The task is to find the pressure at which TiNbGe4 (F222) has a lattice parameter b of 8.2125 Å, within 0.0200 Å. Calculations with PBEsol, run in GPAW, provide the answer. The available runs cover 0, 5, 10 and 20 GPa and nothing in between.

The search opens at 0 GPa, where the result is 8.5749 Å. It is known that pressure usually shortens the lattice parameters. With the current value too high, the search moves to 5 GPa and obtains 8.4605 Å.

A linear estimate based on the last two runs lands at about 15.8 GPa, so the next run uses 20 GPa, the nearest available setting. It gives 8.2040 Å. This result falls inside the tolerance, and the search stops here.